Problem: which of 13 crystals that contain platinum has a net spin moment per atom of 1.851 μB within 0.040 μB? The net spin moment per atom is calculated one candidate at a time with WC in SIESTA 5.4.2. The geometries were taken from a prior relaxation with PBE.

Values of density of states near the Fermi level for the candidates, from earlier calculations:

```
candidate  structure  DOS within 0.2 eV of the Fermi level (states/eV per atom)
CoNi6Pt       P4/mmm                                                       1.48
FeCo2Pt3        C2/m                                                       1.11
Fe5Pt2Os        Cmmm                                                       1.25
CoNi2Pt         Pmmm                                                       1.24
Fe2NiPt         P2/m                                                       0.89
Fe5CuPt2        Cmmm                                                       0.80
MnNi6Pt       P4/mmm                                                       1.44
MnFePt6       P4/mmm                                                       0.81
FeNi6Pt       P4/mmm                                                       1.25
Fe5NiPt2        Cmmm                                                       0.85
FeNi2Pt         Pmmm                                                       1.04
MnFe3Pt4      I4/mmm                                                       0.90
Fe2Ni5Pt3     P4/mmm                                                       1.12
```

Earlier results for crystals that contain platinum show that those with a higher density of states near the Fermi level mostly have a smaller net spin moment per atom. This guides the choice of the next candidate. The first run, on CoNi6Pt, yields 0.773 μB. The result falls short of the target. The next candidate has a lower density of states near the Fermi level: Fe2NiPt (0.89 states/eV per atom), giving 1.633 μB. The value is below the target, which calls for a lower density of states near the Fermi level. Fe5CuPt2, at 0.80 states/eV per atom, gives 1.865 μB. With this result the crystal matches the target of 1.851 μB within the tolerance, and the search stops.